The aim here is to find the share of Zr replaced by Hf at which the Debye temperature of ZrN (rock salt) comes to 578.0 K, within 8.0 K. Each step is a PBEsol calculation run in VASP. Since calculations could be done at 0, 25, 50, 75 and 100 % only, the question must be answered among these values.

A first calculation at 25 % yields 622.8 K. We are above the target, but one result is not enough to fix the direction. A run at 50 % gives 580.0 K. We have thus reached 578.0 K within the tolerance, and the search finishes here.